## Volume per atom of Si5SnC6 (P3m1) versus pressure: search for a target value

Target: a volume per atom of 11.50 Å³ for Si5SnC6 (P3m1), within 0.02 Å³. The pressure is varied, and each run is calculated with GFN1-xTB in tblite. Runs can be made at 0, 1.5, 3, 4.5 and 6 GPa and at no other settings.

At 0 GPa, the first run yields 11.59 Å³. The current value is too high, and pressure lowers the volume per atom. The search therefore moves to 3 GPa, which yields 11.42 Å³.

A straight line through the two latest results meets the target near 1.6 GPa, so 1.5 GPa is run next. It gives 11.50 Å³. The result is within tolerance, which ends the search after three runs.